# Tuning the lattice parameter a of BaSrTa2O6 (P4/mmm) through the share of O replaced by N

To find the share of O replaced by N at which BaSrTa2O6 (P4/mmm) attains a lattice parameter a of 4.0912 Å, within 0.0006 Å, we performed a series of MACE-MPA-0 calculations with MACE. Since runs are possible only at 0, 4.17, 8.33 and 16.67 %, the answer is restricted to these values.

Starting at 8.33 %, we obtain 4.0863 Å. The result lies below the target. Because one run alone does not indicate the direction of change, we carried out a second calculation at 16.67 %, which yields 4.0847 Å. The value moved away from the target with the last step, so a run on the opposite side, at 4.17 %, was carried out and gives 4.0911 Å. The result is thus within the tolerance, and the search concluded after three runs in total.